**Finding the shear strain ε_xy at which SiC (zinc blende) reaches a target minimum direct gap**

To find the shear strain ε_xy at which the minimum direct gap of SiC (zinc blende) is 4.07 eV, within 0.02 eV, I ran a series of calculations with LDA in the unnamed plane-wave code. The settings open to us are 0, +0.29, +0.57, +0.86, +1.14, +1.43, +1.71 and +2 %, and no other values can be run.

I started at +1.43 % and got 4.23 eV.
The value was too high. A single run says nothing about the direction, so the second run went to +0.86 %, where the result was 4.36 eV.
A straight line through the last two runs reaches the target at about +2.13 %, and the nearest setting available is +2 %, which gave 4.08 eV.
Since this lies within the tolerance, the search was complete after three runs.

All of the runs described so far are listed below, from first to last.

```
strain (%)  minimum direct gap (eV)
1.43                           4.23
0.86                           4.36
2                              4.08
```